A crystal with a defect formation energy of 0.46 eV, to within 0.07 eV, is to be found among 9 point defects in crystals that contain carbon. Each candidate is calculated in turn with SevenNet-0+D3(BJ) in SevenNet. Earlier calculations provide the maximum shift of a host atom of every candidate. The values are shown below.

| candidate | crystal structure | defect | max. shift of a host atom (Å) |
|---|---|---|---|
| H6C6Br3N | P2_1/m | H vacancy (site 3 of 5), cell of 31 atoms | 0.2 |
| In2CS | R3m | S vacancy, cell of 27 atoms | 0.4 |
| Ge2CO2 | I-4m2 | Ge-on-C antisite, −0.5% biaxial strain in the (001) plane, cell of 25 atoms | 0.6 |
| SiC | P3m1 | O interstitial, cell of 41 atoms | 0.5 |
| LiC | Immm | C interstitial, cell of 33 atoms | 1.0 |
| Al4C3 | R-3m | C vacancy (6-fold site), cell of 48 atoms | 0.1 |
| ZrSiC2 | P3m1 | C vacancy (site 3 of 6), cell of 35 atoms | 0.3 |
| Si2PbC3 | P6_3mc | Pb vacancy, cell of 35 atoms | 1.0 |
| Y3TlC | Pm-3m | C vacancy, cell of 39 atoms | 0.0 |

The choice was guided by earlier results for point defects in crystals that contain carbon, in which the defect formation energy is mostly lower where the maximum shift of a host atom is larger.

1. The search begins with the C vacancy in Al4C3, which gives 2.17 eV.
2. A crystal with a larger maximum shift of a host atom is required, as the last value is too high. The O interstitial in SiC, whose maximum shift of a host atom is 0.5 Å, yields 0.50 eV.

The target 0.46 eV is thereby met, so this crystal was taken as the one looked for.